Using Quantum ESPRESSO with PBEsol, we search for the thickness of a film with (010) faces that gives Cd3HgTe4 (Cm) a mean nearest-neighbour distance of 2.7766 Å, accepting any result within 0.0020 Å of this value. Within the present set of calculations, the setting can take only the values 4.6, 6.9, 9.2 and 11.5 Å, and values in between are not accessible.

The first run, at 6.9 Å, gives 2.7680 Å. The result lies below the target. One run alone does not reveal the direction in which to move, so we try 11.5 Å next and obtain 2.7779 Å. The target of 2.7766 Å is thus met within the tolerance, which concludes the search.